Which of these 8 crystals of space group P-4m2 that contain nitrogen has a volume per atom of 10.9 Å³, give or take 0.3 Å³? One candidate at a time, PET-OMAD-S+D3(BJ) calculations in UPET answer that.

For all candidates, the mean atomic mass is known beforehand:

```
candidate  mean atomic mass (u)
Ga2AsN                    57.09
GaBN2                     27.14
InAlN2                    42.45
GaAlN2                    31.18
AlBN2                     16.45
KMgScN2                   27.27
B2AsN                     27.64
GaInN2                    53.14
```

For crystals of space group P-4m2 that contain nitrogen, earlier results suggest that a higher mean atomic mass usually comes with a larger volume per atom, so the choice follows that trend.

Starting with GaBN2, the result is 8.2 Å³.

Too low. Moving to a higher mean atomic mass, the next candidate is InAlN2 at 42.45 u, giving 12.6 Å³.

Too high. Moving to a lower mean atomic mass, the next candidate is GaAlN2 at 31.18 u, giving 10.7 Å³.

It falls within the tolerance, so the crystal has been found.